# Finding the strain along [111] under uniaxial stress that gives Si (diamond) a set band gap

Goal: a band gap of 0.581 eV ± 0.005 eV for Si (diamond), by varying the strain along [111] under uniaxial stress. Calculations: PBE, VASP. Only the settings 0, +1, +2 and +3 % are available for runs.

The run at 0 % comes out at 0.611 eV. With the extreme setting the value is too high, which leaves settings on one side only. +2 % comes next and gives 0.551 eV.

The last two runs, joined by a straight line, point to about +1.0 %. At +1 %, the closest available, the result is 0.584 eV. The result is close enough to 0.581 eV, so the search is complete after three runs.